The task is to find the pressure that brings the volume per atom of AlB5N6 (P-6m2) to 9.27 Å³, within 0.02 Å³. Each run is a calculation with LDA in VASP 6.6.1. Only the settings 0, 0.5, 1 and 2 GPa can be computed. Values between them are not available.

The search starts at 0 GPa, which gives 9.53 Å³.

The current value is too high. We recall that pressure lowers the volume per atom. This points to 1 GPa as the next setting, and the calculation gives 9.26 Å³. The result is close enough to 9.27 Å³. The search is complete after two runs.